The aim was to find the pressure that brings the lattice parameter c of ZnPbTeS (P4/mmm) to 6.0700 Å, within 0.0040 Å. The calculations used PBEsol in VASP. Runs can be performed at 0, 0.5, 1 and 1.5 GPa, and at no other setting.

A first calculation at 0.5 GPa yielded 6.0936 Å.

So far the result is too high. It is known that pressure usually shortens the lattice parameters. The search therefore moves to 1 GPa. There the value is 6.0676 Å.

This lies within the tolerance of the target value. No further runs are needed.